For HfSe2 (CdI2 type), the question is which biaxial strain in the (0001) plane gives an in-plane stress of 3.7 GPa, within 0.4 GPa. Calculations with optB88-vdW, run in VASP, are used to answer it. Keep in mind that runs exist only for -3, -1.5, +1.5 and +3 %, so the answer must be one of these settings.

The search starts at -3 %, and the value there is -4.6 GPa. Because more stretching needs more tensile stress, a result that is too low tells us which side to search on. The next run uses +1.5 % and gives 1.9 GPa. A straight line through the last two runs reaches the target at about +2.7 %. The nearest available setting is +3 %, which gives 3.6 GPa. The run at +3 % gives 3.6 GPa, which meets the target. In total the search needed three runs.

All runs discussed so far are collected in the following table, in the order they were made.

| strain (%) | in-plane stress (GPa) |
|---|---|
| -3 | -4.6 |
| 1.5 | 1.9 |
| 3 | 3.6 |